The question was which of 10 films with (010) faces that contain nitrogen had an ionisation energy of 5.0 eV, within 0.1 eV. We calculated the ionisation energy one candidate at a time, with PBE0@PBE in GPAW. Before these calculations, the structures were relaxed with PBEsol. The band gap of every candidate was already known from earlier calculations. Here they are.

```
candidate        crystal structure    film  band gap (eV)
YIn2N3(010)                   Immm   4.8 Å            2.0
Al5InN6(010)                  C2/m  13.3 Å            2.1
GaPN2O(010)                     Cm  13.2 Å            5.2
GaInN2(010)                     Cm   6.7 Å            2.5
AlGaB2N4(010)                   Cm   7.1 Å            4.1
BaCSNCl(010)                P2_1/m   6.9 Å            5.7
SiGeN2O(010)                    Cc   5.6 Å            4.2
Si2N2O(010)                 Cmc2_1   8.3 Å            5.2
AlGa2N3(010)                  Immm   6.2 Å            2.3
Al2GaIn3N6(010)                 Cm   5.0 Å            2.3
```

We relied on a trend seen in films with (010) faces that contain nitrogen. Where the band gap was larger, the ionisation energy was mostly higher too. The next candidate was picked on that basis.

A first calculation on BaCSNCl(010) gave an ionisation energy of 6.5 eV. The result was above the target. We chose AlGaB2N4(010), whose band gap was smaller at 4.1 eV. It gave 6.5 eV. Too high. The next candidate needed a smaller band gap. Al5InN6(010) had 2.1 eV and gave 5.6 eV. Above the target. A crystal with a smaller band gap was needed. We took YIn2N3(010) (2.0 eV), which gave 5.0 eV. This was the crystal we were looking for. The search stopped.